The search covers 10 crystals that contain tantalum, looking for a formation energy of -0.74 eV/atom with a tolerance of 0.03 eV/atom. Each candidate is calculated separately with PET-MAD-S 1.6 in UPET.

Values of the mean nearest-neighbour distance, known from earlier calculations, are given for each candidate in the table below.

| candidate | structure | mean nearest-neighbour distance (Å) |
|---|---|---|
| Ta3Ru | Cmcm | 2.7608 |
| TiTaAl6 | P-6m2 | 2.7204 |
| Ta2W2C3N | Fmm2 | 2.2054 |
| Ti2Ta2Si3Ge | Pmmm | 2.5788 |
| Hf3TaNb2C6 | P-3m1 | 2.2596 |
| TaTe4 | P4/mcc | 2.8952 |
| TiTaAl6 | C2/m | 2.7042 |
| HfTaC2 | C2/m | 2.2520 |
| TaWMoAs3 | Amm2 | 2.5696 |
| TaMo2 | P-3m1 | 2.7536 |

The choice is guided by earlier results for crystals that contain tantalum: in these, a larger mean nearest-neighbour distance mostly comes with a higher formation energy. Calculation starts with HfTaC2, whose formation energy comes out at -0.95 eV/atom. This is too low, so a crystal with a larger mean nearest-neighbour distance is next: TaWMoAs3, with 2.5696 Å. It gives -0.24 eV/atom. The value is too high, which points to a smaller mean nearest-neighbour distance. The next candidate, Hf3TaNb2C6 at 2.2596 Å, gives -0.94 eV/atom. The results so far, read with the rule that directed the search, narrow the mean nearest-neighbour distance of the wanted crystal to the range from 2.2596 Å to 2.5696 Å. No candidate not yet computed falls within it, so the search ends here after three runs. The best approach to the target of -0.74 eV/atom was -0.94 eV/atom, obtained for Hf3TaNb2C6.